Choosing the biaxial strain in the (11-20) plane that gives GaN (wurtzite) a wanted volume per atom

We look for the biaxial strain in the (11-20) plane at which GaN (wurtzite) has a volume per atom of 11.44 Å³. A deviation of up to 0.03 Å³ is accepted. The calculations use PET-MAD-S 1.6+D3(BJ) in UPET. The only settings that can be computed are -1.2, 0, +1.2 and +2.4 %.

The first run is at 0 %. It gives 11.27 Å³. At this point the value is too low. The relevant fact is that stretching a crystal usually gives it more volume. This points to +1.2 % as the next setting. The run gives 11.46 Å³. The result falls inside the tolerance. The search is complete. Between the runs, the value would be exactly 11.44 Å³ at about +1.07 %, by interpolation.